This search targets a volume per atom of 25.7 Å³ (within 0.1 Å³) for As2Se3 (C2/m), varying the biaxial strain in the (100) plane. All runs use MACE-MPA-0+D3(BJ) in MACE 0.3.16. Runs can be performed at 0, +1.5, +3 and +4.5 %, but not at any intermediate setting.

The first calculation, at 0 %, yields 24.3 Å³. The result so far is too low. Since stretching a crystal usually gives it more volume, we move to +3 %, which gives 25.3 Å³. A linear estimate from the last two results points to about +4.2 %, so we run at +4.5 % and obtain 25.7 Å³. This is within the tolerance, so the search ends here after three runs.